Which of 13 crystals that contain rhodium has a density of states near the Fermi level of 0.33 states/eV per atom, to within 0.04 states/eV per atom? To answer this, the density of states near the Fermi level is calculated with LDA (VWN) in FLEUR for one candidate at a time. The geometries were not optimised in this step, having previously been relaxed with PBEsol.

For each candidate, the mean atomic mass is already available and is listed below.

```
candidate            mean atomic mass (u)
RhAs (NiAs type)                    88.92
TaCoRhRu (Pmmm)                    110.97
VRh2Sn (I4/mmm)                     93.87
Al3NiRhIr (P4mm)                    72.46
Al2PtRh (P4/mmm)                    87.99
BaRh2 (cubic Laves)                114.38
PtRhMo6 (Pm-3)                     109.21
LiAl2Rh (Heusler)                   40.95
Ta2Co3RhRu2 (C2/m)                 105.47
CoRh (WC type)                      80.92
NbCo2Rh (P4/mmm)                    78.42
Li2AlRh (F-43m)                     35.94
Al3CoRh4 (P3m1)                     68.94
```

Earlier results for crystals that contain rhodium show that those with a higher mean atomic mass mostly have a higher density of states near the Fermi level, and this guides the choice of candidates. The first candidate is Ta2Co3RhRu2, for which the density of states near the Fermi level comes out as 1.00 states/eV per atom. This result is too high, so a crystal with a lower mean atomic mass is taken next: Al3CoRh4, with a mean atomic mass of 68.94 u. It gives 0.68 states/eV per atom. To lower the result, the search moves to a lower mean atomic mass, selecting LiAl2Rh (40.95 u). The value obtained is 0.37 states/eV per atom. This identifies the crystal sought, and the search concludes after three runs.